At what share of S replaced by P would the lattice parameter c of Bi2S2O (P4/nmm) reach 13.7418 Å, within 0.0030 Å? Calculations with MACE-MPA-0+D3(BJ) in MACE 0.3.16 were used to find out. Only a fixed set of settings was available for the simulations: 0, 5, 12.5 and 25 %.

Starting at 12.5 %, the calculation returned 13.7489 Å. Too high, and with only one point the direction was unknown. A second run at 25 % gave 13.8162 Å.

Since the last step had gone the wrong way, a run at 0 %, on the opposite side, followed. It gave 13.7187 Å. A straight line through the last two runs reached the target at about 5.9 %. The nearest available setting was 5 %, which gave 13.7323 Å. In the end the target of 13.7418 Å was bracketed but not met. The results for the neighbouring settings 5 % and 12.5 % both fell outside the tolerance, with 12.5 % nearer at 13.7489 Å. Joining them with a straight line gave an estimate of about 9.3 % for the point where the target would be reached.